# Selecting from crystals of space group C2/m by band gap

Which of 9 crystals of space group C2/m has a band gap of 0.7 eV? A deviation of up to 0.1 eV is accepted. The band gap is computed with PW91 in FLEUR, for one crystal after another. The calculations start from structures that had already been relaxed with PBEsol.

The mean atomic mass of every candidate is already known and is listed below.

```
candidate,mean atomic mass (u)
NaIn2AgS4,61
ScAlN2,25
Ta3W4,183
CsLaNi4As4,81
Sc4InN5,36
NaIn3Ag2S6,65
WP2,82
ScInN2,47
ScGaN2,36
```

For crystals of space group C2/m, earlier results show a trend. Where the mean atomic mass is higher, the band gap is mostly smaller. The choice of candidates follows this trend. The search starts with WP2. The result is 0.0 eV. The result lies below the target. The search moves to a lower mean atomic mass. The next candidate is Sc4InN5, with 36 u. It yields 0.8 eV. The sought crystal has been found. No further candidates are checked.